We want the biaxial strain in the (001) plane at which MgO (Pm-3n) has a minimum direct gap of 2.66 eV, to within 0.01 eV. The runs use PBEsol in ABINIT. Structure relaxation was done separately, with PBE. The available settings are -3, -2, -1 and 0 %. There are no runs at any other setting.

At 0 %, the result is 2.80 eV. Too high at an extreme setting means the search can only move one way. The next run uses -1 % and returns 2.76 eV. Draw a straight line through the last two points: it hits the target near -3.5 %. We take -3 %, the closest setting, and get 2.66 eV. That is within the tolerance, so the search stops here.